**Matching a wanted volume per atom for PdIrSiGe (Pm) by adjusting the biaxial strain in the (100) plane**

Question: at which biaxial strain in the (100) plane does the volume per atom of PdIrSiGe (Pm) reach 14.532 Å³, within 0.040 Å³? We answer it with calculations using LDA in the unnamed plane-wave code. The available settings are -2.4, -1.2, 0, +1.2 and +2.4 %. There are no runs at any other setting.

The first calculation, at 0 %, yields 14.665 Å³. We know that stretching a crystal usually gives it more volume. With the current value too high, that points to -2.4 %, and the run there gives 14.281 Å³. A linear estimate from the last two runs gives about -0.8 %. The closest available setting is -1.2 %, and it gives 14.458 Å³. So the target of 14.532 Å³ is bracketed by the neighbours -1.2 % and 0 %, yet both fall outside the tolerance. That ends the search with no setting found. -1.2 % is closest, giving 14.458 Å³. On a straight line between the two, the target would sit at about -0.8 %.